Finding, among crystals that contain tellurium, a crystal that meets a required Young's modulus

Which of 13 crystals that contain tellurium has a Young's modulus of 68.5 GPa, within 1.0 GPa? Calculations with Stillinger-Weber in LAMMPS 22 Jul 2025 answer this, one candidate at a time.

The mean nearest-neighbour distance of each candidate is already known from earlier calculations and is listed in the following table.

```json
[
  {"candidate": "Cd5TeSeS3", "structure": "R3m", "mean nearest-neighbour distance (Å)": 2.56},
  {"candidate": "Zn2CdHgTe4", "structure": "P-42m", "mean nearest-neighbour distance (Å)": 2.69},
  {"candidate": "Cd3HgTe3S", "structure": "Cm", "mean nearest-neighbour distance (Å)": 2.67},
  {"candidate": "Zn4Te3Se", "structure": "Amm2", "mean nearest-neighbour distance (Å)": 2.55},
  {"candidate": "ZnCd3TeSe2S", "structure": "Amm2", "mean nearest-neighbour distance (Å)": 2.56},
  {"candidate": "Zn4Cd6Te3SeS6", "structure": "P1", "mean nearest-neighbour distance (Å)": 2.48},
  {"candidate": "Zn2Hg2Te3S", "structure": "Pm", "mean nearest-neighbour distance (Å)": 2.57},
  {"candidate": "Cd2TeS", "structure": "I-42d", "mean nearest-neighbour distance (Å)": 2.61},
  {"candidate": "Zn5Te4Se", "structure": "Imm2", "mean nearest-neighbour distance (Å)": 2.57},
  {"candidate": "Zn2Cd4Te5S", "structure": "P1", "mean nearest-neighbour distance (Å)": 2.61},
  {"candidate": "Zn4TeSeS2", "structure": "P1", "mean nearest-neighbour distance (Å)": 2.41},
  {"candidate": "Hg3TeSe2", "structure": "P6_3mc", "mean nearest-neighbour distance (Å)": 2.66},
  {"candidate": "Cd3HgTe2SeS", "structure": "Cm", "mean nearest-neighbour distance (Å)": 2.63}
]
```

Earlier results for crystals that contain tellurium show that those with a larger mean nearest-neighbour distance mostly have a lower Young's modulus. This guides the choice among the candidates.

The first candidate is Hg3TeSe2, whose Young's modulus comes out as 44.4 GPa. This is too low, so a crystal with a smaller mean nearest-neighbour distance comes next: Zn4Te3Se, whose mean nearest-neighbour distance is 2.55 Å. It gives 69.1 GPa. That agrees with 68.5 GPa within the tolerance, so this crystal is the one we were looking for.